The task is to find which of 10 crystals that contain fluorine has a volume per atom of 11.160 Å³, within 0.400 Å³. The volume per atom is calculated for one candidate at a time, with WC in SIESTA. Each candidate's mean atomic mass is given in the following table.

```
candidate	structure	mean atomic mass (u)
CaPbF4	R-3m	54
CaF2	Pnma	26
BaHfO2F2	R3m	64
Na2ScTe2F	Cmmm	61
NbTeF2	P4/mmm	65
CsSnF3	cubic perovskite	62
TaTlF8	Amm2	54
MgF2	rutile	21
LiIn4F5	R-3m	56
Rb2KBiF6	Fm-3m	53
```

Earlier results for crystals that contain fluorine show a trend. Those with a higher mean atomic mass mostly have a larger volume per atom. This guides the choice. The rule applies only to crystals that contain fluorine.

The first candidate is TaTlF8. Its volume per atom comes out at 14.057 Å³. This lies above the target. The search moves to a lower mean atomic mass. The candidate is Rb2KBiF6 (53 u), and it gives 21.496 Å³. For Rb2KBiF6, the value went the wrong way. The rule of thumb failed here. The mean atomic mass alone does not decide. The search continues. To bring the value down, a lower mean atomic mass was needed. MgF2, at 21 u, was calculated and returned 11.143 Å³. The match is found. The search ends here, after three runs.